The question addressed here is which of 15 crystals of space group I-42m reaches a maximum zone-centre phonon frequency without LO shift of 235.4 cm⁻¹, with a tolerance of 30.0 cm⁻¹. It is answered by calculating the maximum zone-centre phonon frequency without LO shift with PBE in VASP, candidate by candidate. The volume per atom of each candidate is known from earlier calculations and is listed below.

```
candidate   volume per atom (Å³)
KLi2PS4                     21.9
Zr2HfTiS8                   20.5
ScZn2CuSe4                  24.3
BaSrZr2O6                   14.7
KAg2PS4                     23.4
In4As3P                     28.8
Na3NbO8                     13.0
YTi2AgO6                    11.5
MgBe3O4                      8.1
LaScAl2O6                   10.4
K2TiHgTe4                   34.6
Cs3NbO8                     20.1
SrSn2PbO6                   13.9
MgZn3O4                     12.3
GaInTl2Se4                  28.8
```

Among crystals of space group I-42m, earlier results indicate that a larger volume per atom mostly goes with a lower maximum zone-centre phonon frequency without LO shift. The choice of candidates follows this trend.

For the first candidate, MgZn3O4, the calculation yields 520.0 cm⁻¹. That is too high, so the next candidate has a larger volume per atom: KLi2PS4, at 21.9 Å³. It gives 519.0 cm⁻¹. Too high, so GaInTl2Se4 is tried next, with a larger volume per atom of 28.8 Å³. Its result is 239.0 cm⁻¹. With this result inside the tolerance, the crystal sought has been found after three runs.